We want the pressure at which Ag2Ge2O3 (R-3m) has a maximum zone-centre phonon frequency without LO shift of 701.64 cm⁻¹. A deviation of up to 2.00 cm⁻¹ is acceptable. The calculations use PET-OMAD-S in UPET. The calculations are limited to the settings 0, 1.5, 3, 4.5 and 6 GPa.

Start with a run at 0 GPa. This gives 662.82 cm⁻¹. A first result below the target at the outermost setting leaves only one direction open. The search therefore turns to 3 GPa and finds 688.20 cm⁻¹.

A straight line through the last two runs reaches the target at about 4.6 GPa. The nearest available setting is 4.5 GPa. It gives 700.56 cm⁻¹. This is within the tolerance. The search ends here.

The table that follows repeats each run described above. The runs are given in the order in which they were made.

| pressure (GPa) | max. phonon at Γ, no LO shift (cm⁻¹) |
|---|---|
| 0 | 662.82 |
| 3 | 688.20 |
| 4.5 | 700.56 |